### Value of the pressure for a chosen mean nearest-neighbour distance in Au (fcc)

For Au (fcc), the pressure is sought at which the mean nearest-neighbour distance comes to 2.8641 Å within 0.0010 Å. The runs use PBEsol in Quantum ESPRESSO 7.5. Calculations are available only at the following settings: 0, 2, 4 and 6 GPa.

The run at 0 GPa comes first and gives 2.8847 Å. Because pressure usually brings the atoms closer together and the value so far is too high, 4 GPa is the setting to try next. It gives 2.8644 Å. The result meets the target of 2.8641 Å within the tolerance, so no further run is needed. The search took two runs.